The question addressed here is at which biaxial strain in the (0001) plane the strain normal to the plane of NaN3 (R-3m) reaches -0.874 %, within 0.080 %, and calculations with SIESTA at the LDA level are used to answer it. Only the settings -1.6, -0.8, +0.8 and +1.6 % are accessible to the calculations, which restricts the comparison to these points.

Starting at +0.8 %, one obtains -0.407 %. The result so far was too high, and since a crystal that is stretched in a plane usually gets thinner across it, the next run used +1.6 %, which gave -0.819 %. Since this meets the target of -0.874 % within the tolerance, the search ended here, having required two runs in all.